From 13 crystals that contain phosphorus, a crystal is to be identified whose formation energy is -0.081 eV/atom, within 0.020 eV/atom. The formation energy is obtained one candidate at a time from PBEsol+D3 calculations in SIESTA.

Earlier calculations provide the volume per atom for every candidate, as shown below.

| candidate | structure | volume per atom (Å³) |
|---|---|---|
| Al6PN5 | Cm | 11.7 |
| AlGa3Bi2P2 | Amm2 | 25.4 |
| Ga6PN5 | Cm | 12.6 |
| In2SbP | P-4m2 | 29.6 |
| Ga4SbAsP2 | R3m | 22.8 |
| AgBiPCl | R3m | 22.4 |
| Al2InAsP2 | I-4m2 | 22.8 |
| Al3AsP2 | Imm2 | 21.2 |
| Ga6Sb2As3P | P1 | 24.1 |
| Ga5Sb4P | Imm2 | 26.7 |
| Ga4SbAs4P | Cm | 23.8 |
| Ga6AsP4N | P1 | 18.8 |
| In3AsP2 | C222_1 | 26.3 |

The choice is guided by earlier results for crystals that contain phosphorus: where the volume per atom is larger, the formation energy is mostly higher as well.

Starting with Ga5Sb4P, the calculated formation energy is -0.154 eV/atom. To raise the result, the search moves to a larger volume per atom: In2SbP, with 29.6 Å³, gives -0.083 eV/atom. This crystal is therefore the one sought, and the search ends.